For 9 crystals that contain mercury, the question is which one has a band gap of 1.01 eV within 0.04 eV. Runs use PBEsol with SIESTA, one crystal at a time.

For each candidate, the formation energy is known from earlier calculations:

```
candidate      structure  formation energy (eV/atom)
ZnBeHg2Te4          Pmm2                      −0.145
Zn2CdHgS4          P-42m                      −0.639
Mg2Cd2HgTe5          R3m                      −0.454
Ag6HgCl8           Fm-3m                      −0.580
CaHg2Bi2           P-3m1                      −0.345
Cd4Hg2Te4SeS          C2                      −0.312
Mg5ZnHg2Se4S4       Imm2                      −0.986
Cd4HgS5              R3m                      −0.560
HgSnPb2               Cm                      −0.028
```

In earlier results for crystals that contain mercury, those whose formation energy is higher mostly have a smaller band gap. The selection follows this rule, restricted to crystals that contain mercury. A first calculation for Zn2CdHgS4 yields 1.07 eV. Too high: the search moves to a higher formation energy, choosing Ag6HgCl8 (−0.580 eV/atom). The result is 1.01 eV. This crystal is the one sought, and the search ends after two runs.